The question was which of 15 crystals of space group R3m that contain sulfur reaches a density of 3.279 g/cm³ within 0.200 g/cm³, and we answered it by calculating one candidate at a time with PET-OMat-S in UPET.

We already had the mean atomic mass of each candidate, listed here.

| candidate | mean atomic mass (u) |
|---|---|
| NaVS2 | 35 |
| PtGeTeS | 107 |
| KLuTeS | 93 |
| Na3SI | 46 |
| VCu3SeS3 | 52 |
| HfSeS | 97 |
| Rb4MoSeS3 | 68 |
| CdHgTeS | 118 |
| ZnGaAsS | 61 |
| Cd5Hg3Se4S4 | 100 |
| Cd5Te2Se2S | 101 |
| Zn4CdTeS4 | 63 |
| ZnHg3Se3S | 117 |
| Cu3AsSeS3 | 55 |
| MgBe3SeS3 | 28 |

The choice is guided by earlier results for crystals of space group R3m that contain sulfur, in which a higher mean atomic mass mostly came with a higher density.

1. Starting with CdHgTeS, we obtain 6.237 g/cm³.
2. The result exceeds the target, so the next choice was Rb4MoSeS3, with its lower mean atomic mass of 68 u. It gives 3.194 g/cm³.

This is within the tolerance, so the crystal sought has been found after two runs.